**Share of Zn replaced by Ga as a route to a target lattice parameter a in LiZnP (half-Heusler)**

To find the share of Zn replaced by Ga that brings the lattice parameter a of LiZnP (half-Heusler) to 5.6880 Å within 0.0030 Å, runs with PBEsol in VASP are made at several settings. Runs could be performed at 0, 6.25, 12.5 and 25 % and at no other settings.

At 25 %, the first run yields 5.7424 Å. With the first run placed at the extreme end of the range and its result too high, the search could only move in one direction. 6.25 % was therefore tried next, giving 5.6883 Å. Since this is within the tolerance of the target value, the search was complete after two runs.